The aim is to find the thickness of a film with (010) faces at which Ge2Sn2Te3Se (Cm) has a minimum direct gap of 0.77 eV within 0.01 eV, using PBE calculations in VASP. Runs are available only at 4.3, 6.5, 8.6 and 10.8 Å.

The first run, at 4.3 Å, gives 0.80 eV.

With the first run at an end of the range and its result too high, the remaining candidates lie on one side. 8.6 Å is run next and gives 0.70 eV.

With the target bracketed by 4.3 Å and 8.6 Å, the setting 6.5 Å between them comes next. It yields 0.77 eV.

The value falls inside the tolerance, and the search ends here.